### Finding the biaxial strain in the (001) plane at which MnPtTe2 (Imm2) reaches a target density

For MnPtTe2 (Imm2), we look for the biaxial strain in the (001) plane that gives a density of 9.831 g/cm³ within 0.010 g/cm³. Each run is a calculation with PBEsol in Quantum ESPRESSO. Each run must use one of the following settings: 0, +1.2, +2.4 and +3.6 %.

The first run, at 0 %, gives 9.927 g/cm³. The value obtained so far is too high. Since stretching a crystal usually lowers its density, the next run uses +1.2 %, which gives 9.826 g/cm³. The result falls within the tolerance, and the search stops after two runs.